The lattice parameter a of Ta (bcc) as the pressure is varied

Our question concerns Ta (bcc): what pressure brings its lattice parameter a to 3.248 Å, give or take 0.003 Å? To find out, we run PET-MAD-S 1.6 calculations in UPET. The set of possible settings is fixed: runs can be made at 0, 2, 4, 6 and 8 GPa, but not at any other value.

The first calculation, at 0 GPa, yields 3.310 Å. Since the value is too high and pressure usually shortens the lattice parameters, there is no need to test settings on the other side. The next run, at 4 GPa, produces 3.278 Å. Fitting a straight line through the last two runs, we expect the target at about 7.7 GPa, so the next run is at 8 GPa, the nearest possible setting. It gives 3.249 Å. That is close enough to the target of 3.248 Å, and the search stops after three runs.